Calculations with PBE, carried out in VASP 6.6.1 for one candidate after another, are used to find which of 10 crystals that contain lithium has an effective electron mass of 0.7 mₑ within 0.1 mₑ.

Each candidate has a band gap known from earlier calculations. These values appear in the following table.

```
candidate,band gap (eV)
NaLiAg8Cl10 (P-1),1.4
LiBeAs (P6_3/mmc),1.3
LiInTl2Cl6 (P-3m1),3.6
Li2O (antifluorite),5.0
Li2NbAsO6 (R-3),2.4
Li4CuAgP2 (R3m),0.7
Li4PdPtF12 (R-3m),1.6
Na4LiF5 (I4/mmm),6.1
LiPSe2 (Cm),0.3
KLiTa2O6 (Amm2),2.5
```

Within crystals that contain lithium, earlier results show the effective electron mass mostly rising as the band gap does, so that a larger band gap points to a larger effective electron mass. This guides the selection.

Calculated first, Li2O has an effective electron mass of 0.5 mₑ. This is too low, so a crystal with a larger band gap comes next: Na4LiF5, with 6.1 eV. It gives 0.6 mₑ. Here the target of 0.7 mₑ is met, and the crystal in question has been found after two runs.